# Selecting from aluminium-doped crystals that contain nitrogen by change in volume per atom

Which of 9 aluminium-doped crystals that contain nitrogen has a change in volume per atom of 1.7 %, within 0.1 %? The change in volume per atom is calculated with PBEsol in VASP, one candidate at a time. Earlier calculations supply the following values of distance to the site's neighbours:

| candidate | crystal structure | defect | mean distance to neighbours (Å) |
|---|---|---|---|
| Si5GeN8 | Pm | Al-doped, cell of 28 atoms | 1.823 |
| Mg2SiGeN4 | P2_1 | Al-doped, cell of 32 atoms | 1.871 |
| GaB4P2N3 | R3m | Al-doped, cell of 40 atoms | 1.824 |
| Si3Ge3N8 | R-3m | Al-doped, cell of 28 atoms | 1.990 |
| Ge3Sn3N8 | R-3m | Al-doped, cell of 28 atoms | 1.944 |
| TiN | rock salt | Al-doped, cell of 32 atoms | 2.037 |
| Si3Ge2SnN8 | Pm | Al-doped, cell of 28 atoms | 1.866 |
| Si2GeN4 | Imma | Al-doped, cell of 28 atoms | 1.965 |
| Zr3Ge3N8 | C2 | Al-doped, cell of 28 atoms | 1.955 |

For aluminium-doped crystals that contain nitrogen, earlier results link a larger distance to the site's neighbours to lower values of change in volume per atom in most cases, which guides the choice of candidate. The search starts with Al-doped Mg2SiGeN4: 1.5 %. That is too low, so a crystal with a smaller distance to the site's neighbours comes next: Al-doped Si3Ge2SnN8, with 1.866 Å. It gives 0.4 %. Moving to Al-doped Si3Ge2SnN8 took the result away from the target, so the distance to the site's neighbours is only a rough guide. The search goes on. Since the result falls short, the next pick has a smaller distance to the site's neighbours: Al-doped Si5GeN8 at 1.823 Å, yielding 1.7 %. That meets the target of 1.7 %, and the search stops after three runs.